### Finding the strain along [001] under uniaxial stress that sets the mean nearest-neighbour distance of MnFe2Ni6Pd3 (Pm)

The question is at which strain along [001] under uniaxial stress the mean nearest-neighbour distance of MnFe2Ni6Pd3 (Pm) reaches 2.473 Å, within 0.001 Å. Calculations with PBEsol in the unnamed code answer it. Runs are available only at -1.5, -0.75, 0, +0.75 and +1.5 %.

At 0 %, the first run gives 2.487 Å. So far the result is too high. Because stretching a crystal usually moves its atoms apart, the search moved to -1.5 %. That run gave 2.473 Å. No further runs are needed. The tolerance is met.